The task is to find, among 15 films with (100) faces, a crystal with a surface energy of 0.63 J/m², give or take 0.04 J/m². We compute the candidates one by one with CHGNet 0.3.0+D3(BJ) in the chgnet package.

For each candidate, the mean nearest-neighbour distance is known from earlier calculations:

\begin{tabular}{lrrr}
\hline
candidate & crystal structure & film & mean nearest-neighbour distance (Å) \\
\hline
Ag2Se(100) & P2\_12\_12\_1 & 6.7 Å & 2.650 \\
SiGeO4(100) & Cmmm & 12.3 Å & 1.778 \\
MgZnO2(100) & Pmn2\_1 & 6.6 Å & 1.933 \\
YSc2InN4(100) & I-4m2 & 9.3 Å & 2.211 \\
Al4GaAs5(100) & Imm2 & 4.0 Å & 2.397 \\
GeSnO4(100) & P-42\_1m & 9.2 Å & 1.906 \\
LuTiClO3(100) & C2/m & 4.8 Å & 2.039 \\
ScInO3(100) & C2/m & 17.3 Å & 2.083 \\
MgSiN2(100) & Pna2\_1 & 10.6 Å & 1.794 \\
HfGeO4(100) & Cmmm & 13.1 Å & 1.911 \\
SrTiO3(100) & I4/mcm & 5.5 Å & 1.973 \\
Sr2NiWO6(100) & I4/m & 11.2 Å & 2.017 \\
Sc2InN3(100) & C2/m & 4.8 Å & 2.169 \\
Si2GeN4(100) & P2\_1/m & 13.5 Å & 1.738 \\
HfSiSe(100) & P4/nmm & 8.9 Å & 2.581 \\
\hline
\end{tabular}

Earlier results show a trend for films with (100) faces. A larger mean nearest-neighbour distance usually comes with a lower surface energy. We choose candidates with this in mind.

The search begins with SiGeO4(100). The result is 1.38 J/m².

Since the result is too high, the next candidate has a larger mean nearest-neighbour distance: YSc2InN4(100), at 2.211 Å, giving 0.88 J/m².

A line through the last two points suggests a mean nearest-neighbour distance of roughly 2.427 Å. Among those left, Al4GaAs5(100) is closest at 2.397 Å and gives 0.66 J/m².

This crystal fits, and the search is done after three runs.